## Screening crystals of space group R3m for a target minimum direct gap

The question addressed is which of 11 crystals of space group R3m reaches a minimum direct gap of 0.270 eV, within 0.050 eV. The minimum direct gap is obtained candidate by candidate from PBE calculations in SIESTA. Prior to these calculations, all structures were relaxed with PBEsol.

The candidates are listed below together with their mean atomic mass, which is known beforehand.

| candidate | mean atomic mass (u) |
|---|---|
| MgCdS2 | 50.21 |
| Al3In2As5 | 68.52 |
| Zn3Al2O6 | 31.46 |
| Zn3Hg2SeS4 | 80.45 |
| Cd3PbS4 | 84.08 |
| Zn3Pb2SeS4 | 81.78 |
| MgCd3Te2S2 | 85.11 |
| MgZnAl3GaO8 | 26.31 |
| Si13Ge | 31.27 |
| TiSiC2 | 24.99 |
| AlGa3AsP3 | 50.50 |

For crystals of space group R3m, earlier results indicate that the minimum direct gap is mostly smaller where the mean atomic mass is higher. This trend is used to choose the next candidate.

For Zn3Al2O6, the first candidate, the minimum direct gap comes out as 1.856 eV.

Since the result is too high, the search moves to a higher mean atomic mass. The candidate Al3In2As5, whose mean atomic mass is 68.52 u, gives 0.765 eV.

The value is above the target. A higher mean atomic mass is therefore sought, and Zn3Pb2SeS4 (81.78 u) is calculated next, giving 1.292 eV.

The result for Zn3Pb2SeS4 moved away from the target, contrary to the rule of thumb. The mean atomic mass is evidently not the only factor, and the search continues. As the result exceeds the target, the next candidate should have a higher mean atomic mass. MgCd3Te2S2, at 85.11 u, is chosen and yields 0.285 eV.

Accordingly, this is the crystal sought, and the search is concluded.